**Selecting one of the films that contain oxygen by its ionisation energy**

The aim is to find, among 10 films that contain oxygen, one whose ionisation energy is 8.3 eV within 0.2 eV. Candidates are done one at a time, with r2SCAN in the unnamed plane-wave code. Earlier calculations give the mean nearest-neighbour distance for each candidate. They are listed below.

```
candidate        crystal structure    film  mean nearest-neighbour distance (Å)
Pb3O4(100)                    Pbam  17.0 Å                                2.220
In2Ge2O7(110)                 C2/m  15.7 Å                                1.817
SiO2(110)                   rutile  12.0 Å                                1.723
BeO(101)                  P4_2/mnm   4.6 Å                                1.518
Na2LiRh3O6(010)               C2/m   9.4 Å                                2.055
MgGeO3(10-11)                  R-3   8.2 Å                                1.847
HfSiO4(010)                   Cmmm   6.5 Å                                1.815
Ca2Ge3O8(110)                 C2/m  10.3 Å                                1.877
HfGeO4(001)                 I4_1/a   8.0 Å                                1.827
Ba3ZnN2O(110)               P4/mmm  14.4 Å                                2.269
```

Earlier results for films that contain oxygen show that a larger mean nearest-neighbour distance mostly goes with a lower ionisation energy. This guides the choice among the candidates.

The first candidate is Ca2Ge3O8(110). Its ionisation energy comes out at 6.9 eV. Since this falls short of the target, the search moves to a smaller mean nearest-neighbour distance. SiO2(110) has 1.723 Å and gives 8.3 eV. This crystal is the one sought. No further candidates need checking.